The task is to find the pressure that brings the density of InFeAgPd (F-43m) to 10.07 g/cm³, within 0.03 g/cm³, using CHGNet 0.3.0 in the chgnet package. The runs available to us cover 0, 2, 4 and 8 GPa, and nothing in between.

Our first run is at 0 GPa, and it returns 9.54 g/cm³. Here is the reasoning. The value is too low, and pressure raises the density. Following that, we pick 2 GPa and get 9.68 g/cm³. Put a straight line through the last two results and it crosses the target around 7.6 GPa. The closest setting on offer is 8 GPa, which gives 10.07 g/cm³. That is within the tolerance, so we stop.

Below is every run from the steps above, kept in the order they happened.

| pressure (GPa) | density (g/cm³) |
|---|---|
| 0 | 9.54 |
| 2 | 9.68 |
| 8 | 10.07 |